The question addressed was which of 8 tellurium-doped crystals attains a maximum gap near the Fermi level of 3.2 eV, within 0.1 eV. The maximum gap near the Fermi level was calculated successively for single candidates, using HSE06 with the unnamed code. The distance to the site's neighbours of each candidate is known from earlier calculations and is listed below.

| candidate | crystal structure | defect | mean distance to neighbours (Å) |
|---|---|---|---|
| SnS2 | Fd-3m | Te-doped, cell of 48 atoms | 2.8487 |
| SiO2 | I-42d | Te-doped, cell of 24 atoms | 1.9458 |
| WO3 | P6/mmm | Te-doped, cell of 24 atoms | 1.8972 |
| MgPSe3 | – | Te-doped, sheet, cell of 40 atoms | 2.4107 |
| MgCd5S6 | P3m1 | Te-doped, cell of 36 atoms | 2.7779 |
| Zn2Si2As3P | C2 | Te-doped, cell of 32 atoms | 2.6329 |
| CdHg2Se2S | Cmc2_1 | Te-doped, cell of 36 atoms | 2.7826 |
| Bi2SeO2 | I4/mmm | Te-doped, cell of 25 atoms | 3.5798 |

Earlier results for tellurium-doped crystals show that those with a larger distance to the site's neighbours mostly have a smaller maximum gap near the Fermi level. This is used to guide the choice of candidates.

A first calculation for Te-doped MgCd5S6 gave 2.0 eV. Since the last result was too low, a candidate with a smaller distance to the site's neighbours was taken. For Te-doped MgPSe3 (2.4107 Å), 2.9 eV was obtained. The value falls short of the target. Accordingly, Te-doped SiO2, whose distance to the site's neighbours is smaller at 1.9458 Å, was calculated next and yielded 5.5 eV. The search was ended without a match. From the results obtained so far and the rule by which the search was guided, the distance to the site's neighbours of the wanted crystal is expected to lie between 1.9458 Å and 2.4107 Å, but none of the untried candidates falls in that interval. The closest result was obtained for Te-doped MgPSe3, with 2.9 eV.